Band gap of Ge5SnN8 (F-43m) as a function of strain along [001] under uniaxial stress

The aim is to set the strain along [001] under uniaxial stress so that Ge5SnN8 (F-43m) reaches a band gap of 1.40 eV, to within 0.01 eV. Calculations with PBE in GPAW 26.7.0 are used for this. Runs are only possible at -1.6, -0.8, 0, +0.8 and +1.6 %.

We start at 0 %. The result is 1.38 eV.

That is too low. One run cannot show which way to go, so we try a second setting, at -1.6 %. It gives 1.43 eV.

A straight line through the last two runs reaches the target at about -0.64 %. The nearest setting available is -0.8 %. It gives 1.40 eV.

This meets the target of 1.40 eV. We stop here.

The following table gathers the runs just described. The order is that in which they were made.

```
strain (%)  band gap (eV)
0                    1.38
-1.6                 1.43
-0.8                 1.40
```